At which pressure does the lattice parameter c of Ru (hcp) come to 4.266 Å? The tolerance is 0.001 Å. Runs are done with EAM in LAMMPS 22 Jul 2025. The choice is limited to 0, 4, 8, 12 and 16 GPa. Runs at other settings are not possible.

Run 1, at 8 GPa: 4.272 Å. The value so far is too high. It is known that pressure usually shortens the lattice parameters. So the next setting is 12 GPa. It gives 4.269 Å. The last two points on a straight line give about 16.0 GPa for the target. The run goes to 16 GPa, the nearest option, and gives 4.266 Å. Target met: 16 GPa gives 4.266 Å. Runs made: three runs.